Here we search for one setting. What biaxial strain in the (0001) plane brings the band gap of ZnS (wurtzite) to 1.98 eV? We accept any result within 0.01 eV. The runs use VASP with PBE. We can only run the calculation at a fixed set of settings. These are -0.8, 0, +0.8 and +1.6 %.

First try: +0.8 %. This gives 2.05 eV.

Too high. We need a second point to see which way the value moves. At 0 % it is 2.07 eV.

The last step went the wrong way. So we go to the other side, to +1.6 %. It gives 1.99 eV.

This is close enough to the target of 1.98 eV. We stop here.

The runs above are summarised below. Read the table from top to bottom to follow the order of work.

| strain (%) | band gap (eV) |
|---|---|
| 0.8 | 2.05 |
| 0 | 2.07 |
| 1.6 | 1.99 |